### Ti2NiIrSi2 (P2_1/m): the strain along [001] under uniaxial stress for a given volume per atom

Wanted is the strain along [001] under uniaxial stress at which the volume per atom of Ti2NiIrSi2 (P2_1/m) comes to 13.89 Å³, give or take 0.01 Å³. The answer comes from calculations with PET-OMat-S in UPET. The available settings are limited to -1.5, -0.75, 0, +0.75 and +1.5 %.

The first run, at +1.5 %, gives 14.02 Å³.

So far the value is too high. It is known that stretching a crystal usually gives it more volume. This points to 0 % as the next setting. The result is 13.96 Å³.

A linear estimate from the last two runs puts the target at about -1.75 %. The closest setting on offer is -1.5 %. It gives 13.89 Å³.

This is within the tolerance. The search ends.